Which of the crystals that contain mercury has the volume per atom we want?

Which of these 11 crystals that contain mercury has a volume per atom of 25.709 Å³, within 0.300 Å³? We calculate the volume per atom for one candidate at a time, using Stillinger-Weber in LAMMPS 22 Jul 2025. Before we start, the table shows the known mean atomic mass of every candidate.

```
candidate	mean atomic mass (u)
Hg4Te2SeS (P1)	146.1
Hg6TeSe4S (P3m1)	139.9
Hg8Se3S5 (P3m1)	125.1
Hg5TeSe3S (Imm2)	140.0
Zn3HgS4 (Cm)	65.6
Hg3Te2Se (P3m1)	156.0
Zn3HgSe4 (R3m)	89.1
Hg3TeS2 (P3m1)	132.2
Cd4HgS5 (I-4m2)	81.1
HgCdTe2 (Pmc2_1)	142.1
Cd2Hg2SeS3 (P3m1)	100.1
```

Earlier results for crystals that contain mercury show that those with a higher mean atomic mass mostly have a larger volume per atom. We use this to guide our choice.

1. Our first candidate, HgCdTe2, gives 33.839 Å³.
2. We are above the target, which points to a lower mean atomic mass. The next candidate is Zn3HgS4, with a mean atomic mass of 65.6 u, and it gives 21.167 Å³.
3. If we draw a straight line through the last two results, the target falls at a mean atomic mass of about 93.0 u. The closest remaining candidate is Zn3HgSe4 (89.1 u), which gives 24.020 Å³.
4. Following a straight line through the two latest results, we want a mean atomic mass near 103.0 u. Cd2Hg2SeS3, with 100.1 u, is the closest one left. It gives 25.699 Å³.

The result for Cd2Hg2SeS3 is 25.699 Å³, which meets the target. We can stop here, after four runs.